## Dependence of the shortest interatomic distance of Mo3Ir (Pm-3n) on pressure

A target shortest interatomic distance of 2.447 Å, with a tolerance of 0.001 Å, is set for Mo3Ir (Pm-3n). The required pressure is located by calculations with PBEsol in the unnamed code. No settings other than 0, 0.3, 0.7, 1.5, 3, 5, 7.5 and 10 GPa can be used for runs.

The initial calculation is performed at 0 GPa and yields 2.470 Å. Because pressure usually brings the atoms closer together, and the value so far is too high, the search was moved to 0.7 GPa. A value of 2.468 Å was found. The last two runs, joined by a straight line, point to about 8.05 GPa. The nearest setting that can be used is 7.5 GPa, where 2.451 Å is found. From a straight line through the two most recent results, the target is expected near 9.10 GPa. At 10 GPa, the closest available setting, 2.445 Å is obtained. No setting gives a result within the tolerance. The target of 2.447 Å lies between the results for the neighbouring settings 7.5 GPa and 10 GPa, but neither is close enough. The closest is 10 GPa, with 2.445 Å. A straight line between the two results reaches 2.447 Å at about 9.17 GPa.